The aim is to find, among 10 crystals of space group Cmm2 that contain selenium, a crystal whose lattice parameter a is 8.39 Å to within 0.04 Å. Candidates are calculated one after another using r2SCAN in VASP.

For all candidates, the mean atomic mass is available in advance, as follows.

| candidate | mean atomic mass (u) |
|---|---|
| VCu3Se2S2 | 57.96 |
| NiCu3Se2S2 | 58.92 |
| CdHg3Te2Se2 | 140.92 |
| TaCu3Se2S2 | 74.21 |
| In5CuSe4S4 | 77.27 |
| FeCu3Se2S2 | 58.57 |
| Zn3CdTe2Se2 | 90.21 |
| Zn2BeCdTe2Se2 | 83.17 |
| MgZn2CdTe2Se2 | 85.08 |
| NbCu3Se2S2 | 63.20 |

Previous calculations on crystals of space group Cmm2 that contain selenium show that a larger lattice parameter a is mostly found together with a higher mean atomic mass. The next candidate is chosen with this in mind.

Calculation begins with NiCu3Se2S2, which gives 7.43 Å.

Since the value falls short of the target, the next candidate has a higher mean atomic mass. This is Zn3CdTe2Se2 (90.21 u), which yields 8.49 Å.

A linear estimate places the target at a mean atomic mass of about 87.26 u. The closest remaining choice, MgZn2CdTe2Se2 with 85.08 u, returns 8.53 Å.

MgZn2CdTe2Se2 does not follow the expected trend: its result lies further from the target. This shows that mean atomic mass is not all that counts. The search continues. Being too high, the last result points to a lower mean atomic mass. In5CuSe4S4, with 77.27 u, is calculated next and gives 8.00 Å.

A straight line through the last two results puts the target at a mean atomic mass of about 83.02 u. Of the remaining candidates, Zn2BeCdTe2Se2 comes closest (83.17 u), and it gives 8.37 Å.

Since the value is sufficiently close to the target of 8.39 Å, this is the crystal that was being looked for. The search required five runs.